**Finding the strain along [110] under uniaxial stress that gives WMoO6 (P4mm) a chosen density**

Our question concerns WMoO6 (P4mm): which strain along [110] under uniaxial stress yields a density of 5.470 g/cm³ within 0.007 g/cm³? We proceed by running PET-OMat-S calculations in UPET 0.3.1. Since calculations could be done at -3.6, -2.4, -1.2 and 0 % only, the question must be answered among these values.

Starting at −1.2 %, we find 5.492 g/cm³.

At present the result is too high. We know that stretching a crystal usually lowers its density, and this points towards 0 %. That setting gives 5.456 g/cm³. No available setting meets the tolerance. The neighbouring settings −1.2 % and 0 % bracket 5.470 g/cm³, yet both miss it. 0 % comes closest, with 5.456 g/cm³, and linear interpolation puts the target at roughly −0.5 %.